**Finding the strain along [001] under uniaxial stress at which VNiCu (Imm2) reaches a target Fermi velocity**

The task is to bring the Fermi velocity of VNiCu (Imm2) to 3.449 ×10⁵ m/s, within 0.020 ×10⁵ m/s, by changing the strain along [001] under uniaxial stress. Each run is a PBEsol calculation in the unnamed code. We can only run the calculation at -3, -1.5, 0, +1.5 and +3 %. No other settings are available.

The first setting is 0 %. It gives 3.542 ×10⁵ m/s.

The result is too high, and one run cannot tell us which way to move. At +3 % we get 3.353 ×10⁵ m/s.

We draw a straight line through the last two results. It meets the target near +1.5 %. We run at +1.5 %, the closest setting, and get 3.439 ×10⁵ m/s.

We have reached the target. The setting is +1.5 %, and the value is 3.439 ×10⁵ m/s.